The task is to find the share of Se replaced by Te for which the volume per atom of TiSe3 (P2_1/m) equals 26.014 Å³, allowing 0.300 Å³. Runs are done with r2SCAN+D3(BJ) in VASP 6.6.1. The available settings are 0, 33.3, 50, 83.3 and 100 %. No runs are possible between or beyond them.

At 33.3 % the result is 23.198 Å³. The value is too low, but a single run gives no direction. Tried 50 % next and got 24.305 Å³.

Drawing a straight line through the last two points puts the target near 76 %. The closest setting on offer is 83.3 %. Result: 25.962 Å³. That meets the target of 26.014 Å³ within tolerance. No further runs needed.